The question in this part is which of 12 crystals of space group P2/m has a density of 5.27 g/cm³, within 0.10 g/cm³, where the density is calculated for one candidate at a time with PBE in GPAW 26.7.0. The mean atomic mass of every candidate is already known and is listed in the table below.

| candidate | mean atomic mass (u) |
|---|---|
| NaNbCrS4 | 42.3 |
| Ti2NbMoC4 | 41.6 |
| Li3CuB4C4 | 14.6 |
| Li3AuB4C4 | 25.8 |
| CoIr2RuSi8 | 64.1 |
| VAlCu4O8 | 32.9 |
| AlAgB4C4 | 22.6 |
| Mg5ZnO6 | 23.6 |
| Na5AgF6 | 28.1 |
| Li3AgB4C4 | 18.3 |
| CoCu2Ag | 73.5 |
| Zr2TiSnTe8 | 114.2 |

Previous results for crystals of space group P2/m reveal a tendency for a higher mean atomic mass to accompany a higher density, and the candidates were chosen with this in mind. The first calculation was done for CoIr2RuSi8, and the result is 7.15 g/cm³. This is too high, so the next candidate should have a lower mean atomic mass: VAlCu4O8, with a mean atomic mass of 32.9 u, which gives 5.26 g/cm³. As this falls within the allowed deviation from 5.27 g/cm³, this crystal is the one that was sought, and the search stopped here.